# Screening crystals of two elements by density

Which of 9 crystals of two elements had a density of 11.2 g/cm³, within 0.3 g/cm³? We calculated one candidate after another with PBE in GPAW 26.7.0.

The known mean atomic mass of all candidates is given below.

\begin{tabular}{lr}
\hline
candidate & mean atomic mass (u) \\
\hline
BaCu (CsCl type) & 100 \\
NiAs (rock salt) & 67 \\
PdS (rock salt) & 69 \\
WSi (Cmmm) & 106 \\
PdS (NiAs type) & 69 \\
CaBr2 (rutile) & 67 \\
Ta3Sb (Pm-3n) & 166 \\
WMo6 (C2/m) & 109 \\
GaHg3 (P6\_3/mmc) & 168 \\
\hline
\end{tabular}

Earlier results for crystals of two elements showed that those with a higher mean atomic mass mostly had a higher density, and this guided the choice. First, BaCu was calculated and gave 5.3 g/cm³. The result was below the target, so GaHg3 came next, at a higher mean atomic mass of 168 u. It gave 11.2 g/cm³. With this result the crystal was identified, and the search was complete.